Which thickness of a film with (001) faces brings the surface energy of Li2AgSn2 (I4_1/amd) to 0.758 J/m² within 0.006 J/m²? PET-OMat-S runs in UPET 0.3.1 decide it. Only 5, 9.9, 14.9 and 19.8 Å are available as settings.

Beginning at 19.8 Å: 0.879 J/m². With the first run at an end of the range and its value too high, only one direction is left. Running 9.9 Å gives 0.866 J/m². The step went the right way but not far enough. 5 Å gives 0.757 J/m². This is within tolerance, and the search ends after three runs.